Dependence of the density of Ga3InO6 (Cm) on biaxial strain in the (010) plane

The question is at which biaxial strain in the (010) plane the density of Ga3InO6 (Cm) comes to 5.893 g/cm³ to within 0.007 g/cm³. It is answered by calculations with PBEsol in VASP 6.6.1. The protocol allows calculations at -0.5, 0, +0.5 and +1 % and at no intermediate or further settings.

At 0 % the first result is 5.986 g/cm³. The current result is too high. It is known that stretching a crystal usually lowers its density, so the search moves to +0.5 %, where the value is 5.938 g/cm³. Estimate (straight line through the last two runs): about +0.97 %. Next run at +1 %, nearest available. Result: 5.892 g/cm³. With this result inside the tolerance, the search is concluded.